Calculations with PBE+D3(BJ) in VASP are used to find, among 16 crystals that contain oxygen, one whose band gap equals 4.54 eV within 0.20 eV. One candidate is calculated at a time. The geometries used here were obtained from an earlier relaxation with PBEsol.

Listed below is the mean atomic mass of each candidate, which is known beforehand.

```json
[
  {"candidate": "La2AlGaO6 (R-3)", "mean atomic mass (u)": 47.05},
  {"candidate": "Ba2LaCu3O7 (Pmmm)", "mean atomic mass (u)": 55.09},
  {"candidate": "LiAgCO3 (Cc)", "mean atomic mass (u)": 29.14},
  {"candidate": "SiGe3O8 (R-3)", "mean atomic mass (u)": 31.16},
  {"candidate": "Si2N2O (Cmc2_1)", "mean atomic mass (u)": 20.04},
  {"candidate": "Li3AlGa2O6 (C2/m)", "mean atomic mass (u)": 23.60},
  {"candidate": "MgZnO2 (P3m1)", "mean atomic mass (u)": 30.42},
  {"candidate": "NaAgO (P4_2/mmc)", "mean atomic mass (u)": 48.95},
  {"candidate": "CuBiTeO (P4/nmm)", "mean atomic mass (u)": 104.03},
  {"candidate": "InAgO (P-42m)", "mean atomic mass (u)": 79.56},
  {"candidate": "CdO (rock salt)", "mean atomic mass (u)": 64.20},
  {"candidate": "Cu2O (Pn-3m)", "mean atomic mass (u)": 47.70},
  {"candidate": "SnO2 (P6_222)", "mean atomic mass (u)": 50.24},
  {"candidate": "Ba2SiO4 (Pnma)", "mean atomic mass (u)": 52.39},
  {"candidate": "La4AlGa3O12 (R-3)", "mean atomic mass (u)": 49.19},
  {"candidate": "RbCeSeO (Pmm2)", "mean atomic mass (u)": 80.14}
]
```

Among crystals that contain oxygen, a higher mean atomic mass has mostly gone with a smaller band gap in earlier results, and the search uses this as a guide.

The first calculation, for Si2N2O, yields 5.04 eV. The value is above the target. Next comes a crystal with a higher mean atomic mass: Li3AlGa2O6, at 23.60 u. Its result is 4.54 eV. The search therefore ends with this crystal, having required two runs in total.